Exercise: find the strain along [010] under uniaxial stress for which the transverse strain of Si3Ge3SnC (Cm) equals 0.231 % to within 0.050 %. We use GFN1-xTB, as implemented in tblite. The calculations are limited to the settings -1.5, -0.75, +0.75 and +1.5 %.

Step 1: run at +0.75 %. The value is -0.235 %. We have a value that is too low. It is known that a crystal that is stretched in one direction usually shrinks across it. That points the search toward -1.5 %. With -1.5 % we obtain 0.531 %. We draw a straight line through the last two results. It meets the target near -0.62 %. We run at -0.75 %, the closest setting, and get 0.264 %. The value matches the target within the tolerance. The search is complete after three runs.